# Finding a crystal with a chosen formation energy among crystals of space group P-1

This entry searches 12 crystals of space group P-1 for a formation energy of -2.34 eV/atom. A deviation of 0.09 eV/atom is accepted. Each candidate is calculated in turn with r2SCAN in VASP 6.6.1. The following table shows the mean nearest-neighbour distance for each candidate. The values come from earlier calculations.

<table>
<tr><th>candidate</th><th>mean nearest-neighbour distance (Å)</th></tr>
<tr><td>CuWO4</td><td>1.86</td></tr>
<tr><td>TaW12Mo</td><td>2.74</td></tr>
<tr><td>La3SiI5</td><td>3.02</td></tr>
<tr><td>Pt4Se3S</td><td>2.38</td></tr>
<tr><td>PdPtAs4</td><td>2.43</td></tr>
<tr><td>HfTiTa4Nb2C8</td><td>2.22</td></tr>
<tr><td>HfSiGePbO8</td><td>1.87</td></tr>
<tr><td>HfWSiGeO8</td><td>1.85</td></tr>
<tr><td>HfSiGeSnO8</td><td>1.86</td></tr>
<tr><td>ZrHfSn2O8</td><td>2.07</td></tr>
<tr><td>Si2GeSnO8</td><td>1.81</td></tr>
<tr><td>Ga8GeSnO16</td><td>1.87</td></tr>
</table>

The choice of candidate follows a rule for crystals of space group P-1. In earlier results, a larger mean nearest-neighbour distance mostly came with a higher formation energy.

The search starts with CuWO4. The result is -1.80 eV/atom. The target is lower. Hence Si2GeSnO8 is tried, whose mean nearest-neighbour distance is smaller at 1.81 Å. Its value is -2.32 eV/atom. With this result the search is complete after two runs. This crystal is the answer.